Using SevenNet-0+D3(BJ) in SevenNet, the formation energy of 14 crystals of three elements is calculated one candidate at a time until one lies within 0.090 eV/atom of −1.532 eV/atom. Values of the mean nearest-neighbour distance for all candidates were available from earlier calculations and are collected below.

```
candidate  structure  mean nearest-neighbour distance (Å)
Al2BiAs        P-4m2                                2.530
TaNbP2          Imm2                                2.503
Si5SnN8        F-43m                                1.868
Na2Si2O5        Ccc2                                1.769
LiNbO3           R3c                                1.931
Ga2SeS        P6_3mc                                2.405
Ru4SiGe3          R3                                2.433
ZrSiO4            P2                                1.723
Zr2TeO3         Pmm2                                2.169
LaInO3          Pnma                                2.220
AlGaO3            Cc                                1.749
ScIn3O6           R3                                2.116
MgIn2O4         Imma                                2.105
NaLaS2          R-3m                                2.892
```

For crystals of three elements, earlier results indicate that the formation energy is mostly higher where the mean nearest-neighbour distance is larger. The choice of candidates follows this.

The first candidate is ZrSiO4, with a formation energy of −2.963 eV/atom. The value is too low, so we turn to LaInO3, whose mean nearest-neighbour distance is larger at 2.220 Å. Its result is −2.642 eV/atom. The result falls short of the target. The next candidate therefore has a larger mean nearest-neighbour distance: Al2BiAs (2.530 Å), which gives −0.102 eV/atom. A linear estimate from the last two results places the target near a mean nearest-neighbour distance of 2.355 Å. The closest remaining candidate is Ga2SeS, at 2.405 Å, with −0.642 eV/atom. The search produced no match. Its rule and the results obtained narrow the required mean nearest-neighbour distance to between 2.220 Å and 2.405 Å, and no candidate still untested lies in that range. Of the crystals computed, Ga2SeS gave the closest value, −0.642 eV/atom.